To find a crystal with a maximum zone-centre phonon frequency without LO shift of 597.95 cm⁻¹ within 10.00 cm⁻¹ among 11 crystals that contain zirconium, candidates are calculated one after another with PET-OMat-S in UPET.

Known values of mean atomic mass for the candidates are as follows.

```
candidate  structure  mean atomic mass (u)
Zr4HfC2N3       R-3m                  60.9
ZrAl2Sn         Pmm2                  66.0
ZrInFeCo       F-43m                  80.2
ZrSiSnC         Pmm2                  62.5
ZrTaSiGe      Pmn2_1                  93.2
Zr2MoC      P6_3/mmc                  72.6
ZrCr2N3       I4/mmm                  39.5
Zr6SiSnB         P-6                  78.3
ZrTaNb4N6       P3m1                  60.7
ZrHf2N2          R3m                  95.2
Zr4HfN5         R-3m                  61.3
```

The choice is guided by earlier results for crystals that contain zirconium: in these, a higher mean atomic mass mostly comes with a lower maximum zone-centre phonon frequency without LO shift. ZrInFeCo comes first and gives 217.69 cm⁻¹. The next candidate, ZrCr2N3, has a lower mean atomic mass of 39.5 u, chosen because the last result was too low. Its result is 593.39 cm⁻¹. The target of 597.95 cm⁻¹ is met by ZrCr2N3, at 593.39 cm⁻¹, after two runs.